Finding the biaxial strain in the (001) plane that gives NbFePb2O6 (P4/mmm) a target in-plane stress

Find the biaxial strain in the (001) plane for which the in-plane stress of NbFePb2O6 (P4/mmm) is 5.198 GPa, to within 0.700 GPa. The in-plane stress comes from CHGNet 0.3.0 calculations in the chgnet package. The available settings are -2.4, -1.2, +1.2 and +2.4 %. There are no runs at any other setting.

Starting point: +1.2 %, which gives 2.828 GPa. The value so far is too low. Since more stretching needs more tensile stress, the next setting to try is +2.4 %, on the side that this points to. It gives 5.325 GPa. That meets the target of 5.198 GPa within the tolerance, which ends the search.